**Finding a crystal with a given mean nearest-neighbour distance among crystals that contain titanium**

Among 12 crystals that contain titanium, the one with a mean nearest-neighbour distance of 2.112 Å is to be found, to within 0.030 Å. The candidates are calculated one at a time in VASP with PBEsol. Before the search is started, the mean atomic mass is known for every candidate, as shown below.

```
candidate              mean atomic mass (u)
TiMoN2 (P-3m1)                        42.96
TiTaNb2Ir8 (R3m)                     162.70
HfTiCu2Ge2 (I4mm)                     83.12
Ti3AlN4 (P3m1)                        28.33
Ti4TaC2N3 (R3m)                       43.85
TiCuMo (half-Heusler)                 69.12
Ti2Al5Pt (P2)                         53.22
HfTiGe (R3m)                          99.66
TiMoN2O2 (C2/m)                       33.97
TiP2S6 (Fdd2)                         33.58
HfTiTa4Nb4C10 (P2/m)                  72.09
Ba3ZrTi2O9 (P4/mmm)                   49.53
```

For crystals that contain titanium, the mean atomic mass and the mean nearest-neighbour distance have mostly risen together in earlier results: a higher mean atomic mass went with a larger mean nearest-neighbour distance. The next candidate is chosen on this basis. First, TiCuMo is calculated, and a value of 2.561 Å is found. This result is too high, so a crystal with a lower mean atomic mass is chosen next: Ti3AlN4, whose mean atomic mass is 28.33 u. It gives 1.933 Å. A linear estimate from the last two results gives a mean atomic mass of about 39.96 u for the target. Among those left, TiMoN2 is nearest with 42.96 u. It gives 2.128 Å. TiMoN2 meets the target with 2.128 Å, after three runs.